## Finding the biaxial strain in the (11-20) plane that gives TaP (WC type) a chosen density

The aim is to find the biaxial strain in the (11-20) plane at which the density of TaP (WC type) reaches 11.24 g/cm³, within 0.01 g/cm³. Calculations with PBE in CP2K 2026.2 answer this. Only the settings -2.25, -1.5, -0.75 and 0 % are accessible in the calculations.

The initial setting is 0 %. It gives 11.07 g/cm³.

The last result was too low. The correction follows from the fact that stretching a crystal usually lowers its density. The next run was made at -0.75 %. This gave 11.16 g/cm³.

A straight line through the last two runs reaches the target at about -1.42 %. The nearest available setting is -1.5 %, which gives 11.25 g/cm³.

This value is within the tolerance. The search ends after three runs.